Search over pressure for a target density in BaTiS3 (P6_3/mmc)

This search looks for the pressure at which BaTiS3 (P6_3/mmc) has a density of 4.36 g/cm³, within 0.02 g/cm³. Each run uses PBE in Quantum ESPRESSO. Runs are available only at 0, 1.5, 3, 4.5 and 6 GPa.

At 0 GPa, the first run gives 4.01 g/cm³.

So far the result is too low. Because pressure raises the density, the search moved to 1.5 GPa. That run gave 4.14 g/cm³.

A straight line through the last two runs reaches the target at about 4.0 GPa. The nearest available setting is 4.5 GPa. It gives 4.37 g/cm³.

This is within the tolerance of the target, so the search stops.